Target effective hole mass within a group of crystals of space group P1 that contain phosphorus

Target: an effective hole mass of 0.184 mₑ, within 0.006 mₑ. Candidates: 9 crystals of space group P1 that contain phosphorus. Each is calculated in turn with PBE in VASP 6.6.1.

The table below gives the band gap of every candidate. These values come from earlier calculations.

```
candidate	band gap (eV)
Al3Ga3AsP5	1.53
AlGa2In3AsP5	0.71
AlGa3In2As3P3	0.71
AlGa3In2AsP5	1.11
Al5In3As4P4	1.28
Al5SbAsP3	1.37
Al7Sb3As3P	1.29
Al5Sb2AsP2	1.24
Ga5SbAsP3	0.80
```

Trend for crystals of space group P1 that contain phosphorus: larger band gap, mostly larger effective hole mass. Used to guide the search.

The first candidate is AlGa2In3AsP5. Its effective hole mass is 0.158 mₑ. That is too low. So the next candidate has a larger band gap: Ga5SbAsP3, with 0.80 eV. It gives 0.135 mₑ. The rule of thumb fails for Ga5SbAsP3. Its result lies further from the target. Other things than the band gap matter too. Search continues. Since the value is too low, we try AlGa3In2AsP5, which has a larger band gap of 1.11 eV. Result: 0.182 mₑ. This is the one that was looked for, with the target of 0.184 mₑ met.